# Finding the biaxial strain in the (001) plane that gives Cu6Sn5 (C2/c) a chosen in-plane stress

The task is to find the biaxial strain in the (001) plane at which Cu6Sn5 (C2/c) has an in-plane stress of -1.83 GPa, to within 0.30 GPa. The calculations use MACE-MPA-0 in MACE. Only the following settings are available for runs: -3, -1.5, +1.5 and +3 %.

Starting at +3 %, we find 2.90 GPa. Our current result is too high. We know that more stretching needs more tensile stress, and this tells us to move to +1.5 %. There the value is 1.58 GPa. Drawing a straight line through the last two results, we expect the target near -2.4 %. We run at -3 %, the closest setting available, and obtain -3.95 GPa. If the value changes linearly, the target lies at about -1.3 %. So we take -1.5 %, the nearest setting, and find -1.85 GPa. Since this is within the tolerance, the search is finished after four runs.